# Locating, among crystals of space group R-3m, a crystal of given formation energy

Which of 10 crystals of space group R-3m reaches a formation energy of -0.3736 eV/atom, within 0.0400 eV/atom? To answer this, I computed the formation energy of one candidate at a time with PBEsol in VASP. The following table gives the previously calculated mean nearest-neighbour distance for each candidate.

| candidate | mean nearest-neighbour distance (Å) |
|---|---|
| Ba3Mn2Se8 | 2.4480 |
| Hf5B4N | 2.3478 |
| Hf3MoC4 | 2.2550 |
| Sc2AsTe | 2.7468 |
| Rb4PdPt | 3.3728 |
| Mo2P2O | 2.0747 |
| LiNbP2 | 2.5339 |
| Zr3Hf3N8 | 2.1153 |
| Ga2TeSe | 2.7823 |
| Cd2Pb3Te4Se | 3.0446 |

Among crystals of space group R-3m, a larger mean nearest-neighbour distance has in earlier calculations mostly gone together with a higher formation energy, and I relied on this to choose the next candidate.

The search opened with Sc2AsTe, which yielded -1.3591 eV/atom. The result lies below the target, which calls for a larger mean nearest-neighbour distance. I took Rb4PdPt, at 3.3728 Å, and its calculation gave 0.1799 eV/atom. Drawing a straight line through the two most recent points, I expect the target at a mean nearest-neighbour distance of roughly 3.1477 Å. I therefore calculated Cd2Pb3Te4Se, whose mean nearest-neighbour distance of 3.0446 Å is the closest left, and obtained -0.3573 eV/atom. With this result inside the tolerance, I identified this crystal as the one sought.